### Search over pressure for a wanted change in volume per atom in ReMoTeS3 (P3m1)

Goal: the pressure at which ReMoTeS3 (P3m1) has a change in volume per atom of -1.1 %, within 0.1 %. Calculations with PBE+D3(BJ) in VASP. Runs are possible only at 0.5, 1, 1.5 and 2 GPa.

First run at 1 GPa: -2.0 %. The result is too low. To find the direction, a run at 0.5 GPa follows: -1.1 %. This meets the target: 0.5 GPa, with -1.1 %, after two runs.